## Searching films that contain scandium for a wanted electron affinity

Among 12 films that contain scandium, which one reaches an electron affinity of 2.0 eV, within 0.1 eV? We calculate the electron affinity with r2SCAN+rVV10 in the unnamed code, candidate by candidate.

Previous calculations already give one property for each candidate. That property is the band gap. The table shows it.

| candidate | crystal structure | film | band gap (eV) |
|---|---|---|---|
| ScInN2(110) | P4/mmm | 4.5 Å | 0.269 |
| ScAlN2(010) | Pna2_1 | 13.7 Å | 2.983 |
| YScInN3(110) | I4mm | 4.7 Å | 0.933 |
| Sc2GeTe3Se(010) | Imm2 | 14.5 Å | 0.435 |
| YScIn2N4(11-20) | – | 7 Å, Y at the surface | 1.464 |
| Y2ScGaN4(11-20) | R3m | 6.6 Å | 1.511 |
| ScIn2Cu3O6(010) | C2/m | 9.8 Å | 0.839 |
| YSc2In2N5(010) | Imm2 | 4.6 Å | 1.346 |
| Sc2Tl5Bi3Te10(11-20) | – | 11 Å, Sc at the surface | 0.704 |
| Ba3Sc2O6(101) | I4/mmm | 8.1 Å | 3.174 |
| ScInO3(0001) | R-3 | 18.9 Å | 3.535 |
| ScN(110) | zinc blende | 8.6 Å | 1.699 |

Earlier results on films that contain scandium help here. Where the band gap is larger, the electron affinity is mostly smaller. The next candidate is chosen on this basis. The search begins with YScInN3(110), which gives 2.7 eV. We are above the target. We pick a crystal with a larger band gap. That is Y2ScGaN4(11-20), with 1.511 eV, and it gives 2.0 eV. That crystal meets the target of 2.0 eV. The search ends after two runs.